For HfTi4C2N3 (R3m), the in-plane stress should come to -5.315 GPa, within 0.500 GPa, and the task is to find the biaxial strain in the (0001) plane that does this. Calculations are made with PET-OMat-S in UPET. The calculations can be set up at -1, -0.5, +0.5 and +1 %, and at no other settings.

At +0.5 % the result is 2.534 GPa. So far the result is too high. It is known that more stretching needs more tensile stress. That points to -0.5 % as the next setting, and it gives -2.598 GPa. The straight line through the two latest points crosses the target at roughly -1.03 %. At -1 %, the nearest setting, the value is -5.266 GPa. This lies within the tolerance of the target, so the search ends here.